Point defects in crystals that contain sulfur selected by their maximum gap near the Fermi level

The aim is to find, among 11 point defects in crystals that contain sulfur, a crystal with a maximum gap near the Fermi level of 0.19 eV, allowing 0.02 eV. Calculations with PBE+D3(BJ) in the unnamed plane-wave code are done for one candidate after another. Earlier calculations provide the distance to the site's neighbours for all of the candidates, summarised in the table that follows.

| candidate | crystal structure | defect | mean distance to neighbours (Å) |
|---|---|---|---|
| W2Mo2SeS7 | Cm | V-doped, cell of 24 atoms | 2.3547 |
| Sb2TeSeS | P2/m | Ge-doped, cell of 40 atoms | 2.8606 |
| W2MoS6 | Cm | Nb-doped, cell of 36 atoms | 2.4429 |
| GaInS2 | R3m | Pb-doped, cell of 28 atoms | 2.7081 |
| WSeS | Pm | 25% Bi | 2.9261 |
| ZrSeS | P3m1 | Cl-doped, cell of 27 atoms | 2.6960 |
| WMo3Se3S5 | Pm | Re-doped, cell of 24 atoms | 2.4231 |
| Sb2S3 | R-3m | 12.5% Pb, −0.5% biaxial strain in the (0001) plane | 2.8810 |
| W4SeS7 | P3m1 | Cl-doped, cell of 48 atoms | 2.5101 |
| W3Se2S4 | Cm | 12.5% Cl | 2.4961 |
| MoS2 | P6_3/mmc | Sc-doped, +0.75% biaxial strain in the (0001) plane, cell of 24 atoms | 2.4670 |

Within point defects in crystals that contain sulfur, earlier results link a larger distance to the site's neighbours to a smaller maximum gap near the Fermi level in most cases, which offers a guide for the search.

The search starts with Sc-doped MoS2, whose maximum gap near the Fermi level is found to be 0.42 eV. As the value is too high, the next candidate should have a larger distance to the site's neighbours. For Pb-doped GaInS2, with 2.7081 Å, the calculation gives 0.48 eV. For Pb-doped GaInS2, the value moved the wrong way despite its distance to the site's neighbours, which shows that other factors play a part. The search goes on. Since the value is too high, we move to a crystal with a larger distance to the site's neighbours, namely WSeS with 25% Bi at 2.9261 Å. Its result is 0.20 eV. Since this result falls within the tolerance, this is the crystal that was sought, found after three runs.